### Finding the thickness of a film with (010) faces that gives Cd3HgTe4 (Cm) its desired ionisation energy

At which thickness of a film with (010) faces does the ionisation energy of Cd3HgTe4 (Cm) reach 5.468 eV, within 0.010 eV? Calculations with PBEsol in GPAW 26.7.0 are used to answer this question. Within this study, a crystal can be computed at 4.6, 6.9, 9.2 and 11.5 Å only.

At 11.5 Å, the starting point, the calculation returns 5.259 eV. The search began at the very edge of the available settings, and that first result fell short. The next step was therefore 9.2 Å, and it produced 5.327 eV. Since the value is approaching the target but has not reached it, the following run is at 4.6 Å. It returns 5.465 eV. The result falls within the tolerance, which concludes the search.